**Search for the biaxial strain in the (0001) plane that gives Al5InN6 (P3m1) the wanted band gap**

At which biaxial strain in the (0001) plane does the band gap of Al5InN6 (P3m1) reach 1.516 eV, within 0.010 eV? This was determined with LDA calculations in VASP 6.6.1. At -2.4, -1.6, -0.8 and 0 %, and at no other setting, runs could be performed.

The first run, at -2.4 %, gives 1.338 eV. At the outermost setting the value already fell short of the target, which leaves settings on one side only. Of these, -1.6 % is run next, with a result of 1.431 eV. From a straight line through the two most recent results, the target should be met at roughly -0.87 %. At -0.8 %, the nearest available setting, the result is 1.516 eV. That is close enough to 1.516 eV, and the search concludes after three runs.